# A target minimum direct gap among crystals that contain hafnium

Here there are 8 crystals that contain hafnium, and the goal is the one whose minimum direct gap comes to 5.253 eV, within 0.060 eV. Each candidate is calculated separately with HSE06@PBE, using GPAW 26.7.0. The geometries used here come from an earlier relaxation with PBE+D3(BJ). We already know the mean atomic mass of all the candidates:

```
candidate   structure  mean atomic mass (u)
Zr2Hf3Se10      P-3m1                100.51
ZrHfSn2S8          Pm                 63.63
Hf3SnSe8        P-3m1                107.16
HfBrN            Pmmn                 90.80
HfSnSe4         P-3m1                102.18
ZrHfCl8           P-1                 55.33
HfI2F2           Cmmm                 94.06
HfSn4S10        P-3m1                 64.93
```

Among earlier results for crystals that contain hafnium, those with a higher mean atomic mass mostly have a smaller minimum direct gap, so that is what guides the choice here.

The first candidate is HfI2F2, with a minimum direct gap of 2.937 eV. The value is too low. The next choice is therefore ZrHfSn2S8, which has a lower mean atomic mass of 63.63 u, and its result is 2.134 eV. Contrary to the rule of thumb, ZrHfSn2S8 ends up further from the target. Clearly more than the mean atomic mass matters, but the search continues. We're below the target, so we pick ZrHfCl8, whose mean atomic mass of 55.33 u is lower. That gives 5.268 eV. With that result, close to 5.253 eV, this crystal is the one the search was looking for.